**The share of Lu replaced by Sc at which Lu2AlGaO6 (R3) reaches a chosen lattice parameter a**

At which share of Lu replaced by Sc does the lattice parameter a of Lu2AlGaO6 (R3) reach 5.196 Å, within 0.007 Å? Calculations with SevenNet-0 in SevenNet 0.13.0 answer this. We are restricted to runs at 0, 25, 50, 75 and 100 %.

Starting at 25 %, we obtain 5.268 Å.

The first result exceeds the target. A second point is needed to see the direction, so we calculate at 0 % and get 5.304 Å.

From a straight line through the two latest points, the target should be near 75 %. At 75 %, the nearest possible setting, we get 5.197 Å.

The search is therefore complete after three runs, with the result within the tolerance.